For MgZnSeS (P3m1), the biaxial strain in the (0001) plane is varied until the density comes to 3.535 g/cm³ within 0.009 g/cm³, with each run calculated by PBE in VASP 6.6.1. Runs are possible only at the following settings: 0, +1, +2 and +3 %.

Starting at 0 %, the calculation gives 3.563 g/cm³. Our value at this stage is too high, and stretching a crystal usually lowers its density. The next setting is therefore +1 %, with a result of 3.517 g/cm³. The search ends without a setting that meets the tolerance. Results for the neighbouring settings 0 % and +1 % bracket 3.535 g/cm³, yet both miss it. Closest is +1 %, with 3.517 g/cm³, and linear interpolation places the target near +0.6 %.